### Selection among crystals of the Cu3Au type that contain palladium by density

This section describes a search among 11 crystals of the Cu3Au type that contain palladium for one whose density equals 2.76 g/cm³, within 0.20 g/cm³. Each candidate is calculated individually with LDA in VASP.

For all candidates, the mean atomic mass is available in advance. The values are as follows.

| candidate | mean atomic mass (u) |
|---|---|
| Au3Pd | 174.3 |
| Cu3Pd | 74.3 |
| Pd3Re | 126.4 |
| ZnPd3 | 96.2 |
| Pd3Tc | 104.1 |
| ScPd3 | 91.1 |
| Cd3Pd | 110.9 |
| TiPd3 | 91.8 |
| PdTc3 | 99.4 |
| CdPd3 | 107.9 |
| K3Pd | 55.9 |

Among crystals of the Cu3Au type that contain palladium, a higher mean atomic mass has mostly been found together with a higher density in earlier results, and the search is directed accordingly.

The first calculation is carried out for Pd3Re and yields a density of 14.88 g/cm³. As the result is too high, a candidate with a lower mean atomic mass is taken next. For K3Pd (55.9 u), the calculation gives 2.83 g/cm³. With this result the search is complete after two runs. The crystal matches 2.76 g/cm³ within the tolerance.